We have 11 iodine-doped crystals and want one with a substitution energy of 1.33 eV, allowing 0.07 eV. Calculations with PET-OMat-S in UPET 0.3.1 are made for one candidate at a time. We start from values of distance to the site's neighbours that were already calculated for every candidate:

| candidate | crystal structure | defect | mean distance to neighbours (Å) |
|---|---|---|---|
| Y4Te4SeS | Imm2 | I-doped, cell of 30 atoms | 3.320 |
| TiTeSe | – | I-doped, sheet, cell of 36 atoms | 2.896 |
| Li2BrCl | Imma | I-doped, cell of 32 atoms | 2.838 |
| Al2S3 | Cc | I-doped, cell of 30 atoms | 2.625 |
| Na6BrClO2 | Fm-3m | I-doped, cell of 40 atoms | 3.286 |
| GaCuSeS | Cc | I-doped, +0.75% biaxial strain in the (001) plane, cell of 32 atoms | 2.759 |
| MgTe | wurtzite | I-doped, cell of 36 atoms | 3.052 |
| NaCrS2 | R-3m | I-doped, cell of 28 atoms | 2.786 |
| Hg3Te2Se | I-4m2 | I-doped, cell of 30 atoms | 3.230 |
| BeSe | zinc blende | I-doped, cell of 54 atoms | 2.511 |
| GeSe2 | I-42d | I-doped, cell of 48 atoms | 2.747 |

Earlier results for iodine-doped crystals show that those with a larger distance to the site's neighbours mostly have a lower substitution energy. We use this to guide the choice.

1. Our first candidate, I-doped MgTe, has a substitution energy of 0.64 eV.
2. The result is below the target. We therefore try I-doped NaCrS2, with a smaller distance to the site's neighbours of 2.786 Å, and obtain 1.36 eV.

The search is finished, since this crystal comes close enough to 1.33 eV. It took two runs.